Goal: find which of 8 crystals of space group C2/m has a volume per atom of 11.580 Å³, within 0.500 Å³. Candidates are calculated one at a time with r2SCAN in the unnamed code.

The mean atomic mass of each candidate is already known:

| candidate | mean atomic mass (u) |
|---|---|
| Ba2PbBiS6 | 88.32 |
| Ag2Mo3 | 100.72 |
| Hf2TaNbC4 | 84.86 |
| Zr6C5N | 51.78 |
| YSc8Ga2InN12 | 36.29 |
| Sr4TaRhO8 | 54.45 |
| Hf2Ru5N7 | 68.60 |
| Sr2CaMgCu4Sb4 | 81.74 |

For crystals of space group C2/m, earlier results link a higher mean atomic mass mostly to a larger volume per atom. The next candidate is chosen accordingly.

We start with Sr4TaRhO8. Its volume per atom comes out as 14.196 Å³. Above target. The next candidate, Zr6C5N, has a lower mean atomic mass of 51.78 u and gives 12.909 Å³. Since the value is too high, we pick YSc8Ga2InN12, whose mean atomic mass is lower at 36.29 u. The result is 11.512 Å³. This crystal is therefore the one looked for. Search complete after three runs.